At which share of Mo replaced by Ag does the lattice parameter c of MoP2 (Cmc2_1) come to 4.999 Å, within 0.008 Å? The question is addressed by calculations with r2SCAN, carried out in the unnamed plane-wave code. Because the runs were restricted to 0, 8.33, 12.5 and 25 %, intermediate settings are not considered here.

For the first run, at 25 %, the value obtained is 5.154 Å. Because the opening run at the extreme end of the range already produced a value above the target, the search could move in one direction only. At 8.33 % the result was 5.035 Å. The last two runs, joined by a straight line, point to roughly 3.3 %. Since 0 % is the nearest setting available, it is calculated next and gives 5.001 Å. In total three runs were needed, as this result falls within the tolerance.